Finding the strain along [001] under uniaxial stress at which WMo (Cmmm) reaches a target transverse strain

The task is to find the strain along [001] under uniaxial stress at which WMo (Cmmm) has a transverse strain of -0.46 %, to within 0.05 %. Calculations with PBE, performed in the unnamed code, provide the answer. The setup permits calculations at -1.6, -0.8, +0.8 and +1.6 %, and no other values can be chosen.

We begin at -0.8 % and obtain 0.25 %. It is known that a crystal that is stretched in one direction usually shrinks across it. With the present value too high, the search therefore continues with +1.6 %, and the result is -0.48 %.

The result falls within the tolerance, and the search stops after two runs. If one interpolates between the runs, the value -0.46 % itself corresponds to a setting of about +1.534 %.